Tuning the volume per atom of MoTeSe (R3m) by biaxial strain in the (0001) plane

The aim is to find the biaxial strain in the (0001) plane at which MoTeSe (R3m) has a volume per atom of 21.58 Å³, within 0.04 Å³. Method: PBE+D3(BJ) in VASP 6.6.1. The available settings are -1, 0, +1 and +2 %, and no others can be run.

First run: 0 %, result 21.87 Å³. So far the result is too high. Because stretching a crystal usually gives it more volume, the search moves to −1 %, which gives 21.59 Å³. The result lies within the tolerance, so no further run is needed.